Which of 14 films with (110) faces that contain titanium has a work function of 3.4 eV, within 0.1 eV? I calculate the work function with PBEsol in Quantum ESPRESSO 7.5, one candidate at a time.

Earlier calculations give the mean nearest-neighbour distance of each candidate, listed in the table below.

| candidate | crystal structure | film | mean nearest-neighbour distance (Å) |
|---|---|---|---|
| TiVSi4(110) | F222 | 4.0 Å | 2.482 |
| TiRh2W(110) | P4/mmm | 5.9 Å | 2.569 |
| TiSi(110) | rock salt | 8.9 Å | 2.486 |
| ZrTi2CN2(110) | I4mm | 6.6 Å | 2.085 |
| TiNbSi4(110) | F222 | 8.3 Å | 2.492 |
| TiTaC2(110) | P4/mmm | 6.6 Å | 2.131 |
| HfTiSi4(110) | F222 | 8.5 Å | 2.530 |
| Ti2N(110) | I4_1/amd | 4.4 Å | 1.953 |
| ZrHf2Ti2N5(110) | I4/mmm | 4.4 Å | 2.127 |
| Ti(110) | fcc | 8.6 Å | 2.750 |
| TiFe(110) | – | 12 Å, Fe at the surface | 2.470 |
| Ti2AuPt(110) | P4/mmm | 6.0 Å | 2.687 |
| TiTaVC3(110) | I4mm | 4.3 Å | 2.057 |
| HfTiNbC3(110) | I4mm | 6.7 Å | 2.151 |

Earlier results for films with (110) faces that contain titanium show that those with a larger mean nearest-neighbour distance mostly have a larger work function. I use this to guide my choice. I begin the search with Ti2AuPt(110) and obtain a work function of 4.3 eV. Since the value is too high, I choose a crystal with a smaller mean nearest-neighbour distance, namely HfTiNbC3(110) at 2.151 Å. Its result is 3.8 eV. That is too high, so I turn to a crystal with a smaller mean nearest-neighbour distance: Ti2N(110), whose mean nearest-neighbour distance is 1.953 Å. It gives 3.3 eV. This candidate is the one I wanted, found after three runs.